## Locating the biaxial strain in the (001) plane that yields a desired in-plane stress for GaInCu2Se4 (I-4)

For GaInCu2Se4 (I-4), we vary the biaxial strain in the (001) plane until the in-plane stress matches −0.64 GPa to within 0.10 GPa, calculated with PBE in GPAW 26.7.0. Runs can be carried out only at -2, -1, +1 and +2 %, with no intermediate settings.

The search begins at +1 %, with a result of 0.63 GPa. The value obtained so far is too high. It is known that more stretching needs more tensile stress, so the search moves to −2 % and obtains −1.42 GPa. Linear estimation from the two latest runs gives about −0.9 %. The nearest available setting is −1 %, which returns −0.69 GPa. This value falls inside the tolerance, which concludes the search.

All runs described above are listed below in the order performed.

| strain (%) | in-plane stress (GPa) |
|---|---|
| 1 | 0.63 |
| −2 | −1.42 |
| −1 | −0.69 |